Finding the right share of P replaced by As for the lattice parameter c of Ga2InP3 (Cm)

This search looks for the share of P replaced by As that gives Ga2InP3 (Cm) a lattice parameter c of 6.98 Å, within 0.01 Å. Each run is a calculation with SevenNet-l3i5 in SevenNet 0.13.0. Runs were possible at a fixed set of values, namely 0, 16.7, 50, 83.3 and 100 %.

The search begins at 100 %, which gives 7.24 Å. The first run sat at one end of the range of settings, and its result came out too high. That leaves settings on one side only. The next run, at 50 %, gives 7.08 Å. Drawing a straight line through the last two results points to about 19 %. The closest setting we can use is 16.7 %. It gives 6.98 Å. That counts as a match for 6.98 Å. The search stops after three runs.